## Searching crystals that contain phosphorus for a target transverse speed of sound

A transverse speed of sound of 5.363 km/s is wanted, within 0.100 km/s. The candidates are 15 crystals that contain phosphorus. Each is calculated in turn, with PET-MAD-S 1.6 in UPET.

The volume per atom of each candidate is known from earlier calculations. The values are listed below.

```
candidate,structure,volume per atom (Å³)
Al2Ga4SbAs3P2,Cm,22.94
GaAuAsP,R3m,21.97
Al6PN5,P3m1,11.68
CaCdPF,P4/nmm,18.52
K2Sn2SbP,P3m1,32.96
Ga2InB3As2P4,P1,17.24
BP,zinc blende,11.70
Ga5As2P3,R3m,21.22
Al2GaInSbAsP2,Pm,24.45
In2SbP,R3m,30.11
Al3GaP4,P-43m,20.46
K6NbPSe8,R3,31.91
Y3InP4,Pm-3m,22.73
Al5SbAs2P2,Imm2,23.12
InSbAsP,Pmm2,24.13
```

For crystals that contain phosphorus, earlier results indicate that a larger volume per atom mostly goes with a lower transverse speed of sound. The candidates are chosen with this in mind.

The search begins with GaAuAsP. It gives 1.927 km/s. Too low a value is found. Next comes Al6PN5, whose volume per atom is smaller, at 11.68 Å³. The result is 5.401 km/s. This crystal is accordingly the one looked for, and no further crystals are examined.